We have 13 sheets that contain sulfur, and we want to find one with a minimum direct gap of 1.556 eV, within 0.050 eV. The minimum direct gap is calculated with r2SCAN+rVV10 in the unnamed code, one candidate at a time.

Before we begin, it helps to look at the mean nearest-neighbour distance of each candidate. The values come from earlier calculations and are shown below.

| candidate | form | mean nearest-neighbour distance (Å) |
|---|---|---|
| Ga3SeS2 | 2 layers | 2.3522 |
| HfSn3S8 | 3 layers | 2.5634 |
| MoS2 | 2 layers | 2.4033 |
| Bi2As2Te2SeS3 | single layer | 2.6284 |
| MoSeS | 5 layers | 2.4416 |
| ZrTiSnS6 | single layer | 2.4718 |
| SnS | single layer | 2.5685 |
| GaIn3Se3S | 2 layers | 2.5213 |
| SnSeS | 3 layers | 2.6277 |
| Li3AlGa2S6 | single layer | 2.3202 |
| Ge2SnSe3S3 | single layer | 2.4929 |
| Bi2Sb2Te2SeS3 | single layer | 2.7712 |
| GaIn5S6 | single layer | 2.4673 |

Let us use what is already known about sheets that contain sulfur. For these crystals, earlier results show that a larger mean nearest-neighbour distance mostly comes with a smaller minimum direct gap, and this helps us decide which candidate to try.

We start with Ge2SnSe3S3, whose minimum direct gap comes out as 1.187 eV.

Too low. So the next pick has a smaller mean nearest-neighbour distance. MoS2, with 2.4033 Å, gives 1.748 eV.

From a straight line through the two most recent results, we aim for a mean nearest-neighbour distance of about 2.4340 Å. The nearest candidate left is MoSeS, at 2.4416 Å, and the calculation gives 1.406 eV.

The search has now run its course without finding the crystal it was looking for. Based on the results and the rule we followed, the mean nearest-neighbour distance of that crystal should lie between 2.4033 Å and 2.4416 Å. The remaining candidates all lie outside this range. For reference, the closest result was that of MoSeS, at 1.406 eV.